We search 10 crystals that contain magnesium for a band gap of 4.0 eV, within 0.2 eV, calculating one candidate after another with PBE in FLEUR MaX-R8.1. The atoms sit where a prior PBEsol relaxation put them. We already have the mean atomic mass of each candidate, shown below.

```
candidate                 mean atomic mass (u)
Mg2Pb (antifluorite)                     85.27
Mg4SiGeO8 (F-43m)                        23.28
KMgF3 (cubic perovskite)                 24.08
MgNb2 (P6_3/mmc)                         70.04
Mg3Bi (Cu3Au type)                       70.47
MgZnAgSn (F-43m)                         79.07
SrMg2As2 (P-3m1)                         57.21
CsRbMg2I3Br3 (P-6m2)                     88.74
Mg2SnS3 (Immm)                           43.92
Mg3Zn2O5 (I4/mmm)                        28.37
```

Among crystals that contain magnesium, a higher mean atomic mass has mostly gone with a smaller band gap in earlier results. That guides which candidate we try. For CsRbMg2I3Br3, the first candidate, the band gap is 3.5 eV. Too low. We move to a lower mean atomic mass and take Mg2Pb, with 85.27 u, which gives 0.0 eV. Against the rule of thumb, Mg2Pb landed further from the target. The mean atomic mass clearly is not the whole story, so we keep going. Since that is too low, we choose Mg2SnS3, with a lower mean atomic mass of 43.92 u, and obtain 0.9 eV. Too low, which points to a lower mean atomic mass. Mg4SiGeO8, at 23.28 u, gives 4.0 eV. The search stops with this crystal, since it is the one we were looking for.